# Search over biaxial strain in the (100) plane for a wanted strain normal to the plane of AlGaIn2As4 (Pm)

The question was at which biaxial strain in the (100) plane the strain normal to the plane of AlGaIn2As4 (Pm) reaches -0.9 %, within 0.1 %. It was answered by calculations with PBE in GPAW. Calculations are restricted to the settings -3, -1.5, +1.5 and +3 %, and no others can be run.

The search was started at -1.5 %, where 0.7 % was obtained. So far the value is too high. The next setting, +3 %, was picked on the side indicated by the fact that a crystal that is stretched in a plane usually gets thinner across it, and it gave -1.3 %. A straight line through the last two runs reaches the target at about +2.1 %. The nearest available setting, +1.5 %, was run next and gave -0.7 %. No setting was found that meets the tolerance. The target of -0.9 % lies between the results for the neighbouring settings +1.5 % and +3 %, but neither is close enough. The closest is +1.5 %, with -0.7 %. A straight line between the two results reaches the target at about +2.0 %.